Biaxial strain in the (100) plane as a control on the density of CeGa6Pd (P4/mmm)

The task was to find the biaxial strain in the (100) plane that brought the density of CeGa6Pd (P4/mmm) to 7.62 g/cm³, within 0.01 g/cm³. Calculations were done with PBEsol in GPAW. Only the settings -3, -2, -1 and 0 % were accessible to the calculations.

Starting at 0 %, we obtained 7.56 g/cm³.

The value was too low. Since stretching a crystal usually lowers its density, the next run used -1 %, which gave 7.62 g/cm³.

The value was within the tolerance, which ended the search.